The task was to find the biaxial strain in the (001) plane at which the band gap of Ta2O5 (Cmmm) reached 1.97 eV, within 0.01 eV. This was answered with calculations using RPBE in SIESTA. Before these calculations, the structures were relaxed with PBE. The available settings were 0, +1.5, +3 and +4.5 %, and no runs were made at other values.

At +3 %, the first calculation gave 2.01 eV.

The value was above the target. Since a single run gave no direction, we tried +4.5 % next, which gave 1.97 eV. This was close enough to the target, and we stopped the search at that point.